# Selecting one of the crystals of space group P2_1/c by density

I looked among 15 crystals of space group P2_1/c for a density of 7.53 g/cm³, within 0.10 g/cm³. The density was calculated for one candidate after another, with SevenNet-0 in SevenNet.

The known mean atomic mass of the candidates is as follows.

| candidate | mean atomic mass (u) |
|---|---|
| HfMoO4 | 56.41 |
| CaMgTe4 | 95.80 |
| TiTaO4 | 48.80 |
| CdP4 | 47.26 |
| Na2CuC2O6 | 20.87 |
| Zn2SiSnO6 | 37.35 |
| NbAlO4 | 30.65 |
| Al9Ir2 | 57.03 |
| ZrSnO4 | 45.66 |
| SrMgO4 | 29.32 |
| TiVO4 | 27.13 |
| NiPdGe2 | 77.59 |
| La2ScInO6 | 53.36 |
| TiGeO4 | 30.75 |
| TiNbO4 | 34.13 |

Among crystals of space group P2_1/c, earlier results show that those with a higher mean atomic mass mostly have a higher density. I used this to guide the choice.

The first candidate is TiTaO4, and its density comes out as 7.02 g/cm³. Too low, so I looked for a higher mean atomic mass and took HfMoO4 (56.41 u). The result is 7.47 g/cm³. I stopped at HfMoO4, which gives 7.47 g/cm³ and so meets the target.